Crystals of four elements: looking for a chosen mean nearest-neighbour distance

Using PBE in CP2K, we go through 14 crystals of four elements one by one, looking for a mean nearest-neighbour distance of 2.683 Å within 0.030 Å.

The table below lists the mean atomic mass of each candidate, which is already known.

| candidate | structure | mean atomic mass (u) |
|---|---|---|
| TaNbMo2As4 | P-1 | 95.68 |
| RbK2ScCl6 | Fm-3m | 42.13 |
| AlGa5P3N3 | Cm | 42.55 |
| AlGa3InP5 | Imm2 | 50.58 |
| TiNbSiGe | Pmmm | 60.37 |
| NaLaHf2Te6 | Amm2 | 128.45 |
| Sc2GeSeS3 | Imm2 | 48.24 |
| CoRuSi2Ge2 | R-3m | 60.24 |
| K2ZrWO6 | P4/mmm | 44.93 |
| Ba3Zr2HfO9 | P4/mmm | 61.13 |
| MnAlCoCu | P4mm | 51.10 |
| Zr4Mo2BN | P-3m1 | 72.70 |
| ZrHf2NbSe8 | P-4m2 | 97.74 |
| AlGaPN | Pc | 35.42 |

In earlier results for crystals of four elements, the ones whose mean atomic mass is higher mostly have a mean nearest-neighbour distance that is larger, so the mean atomic mass is a useful guide here.

To start, we calculate NaLaHf2Te6 and get 2.884 Å.

The result is too high, so the next mean atomic mass should be lower. ZrHf2NbSe8 has 97.74 u. It gives 2.676 Å.

That matches the target of 2.683 Å, and the search ends after two runs.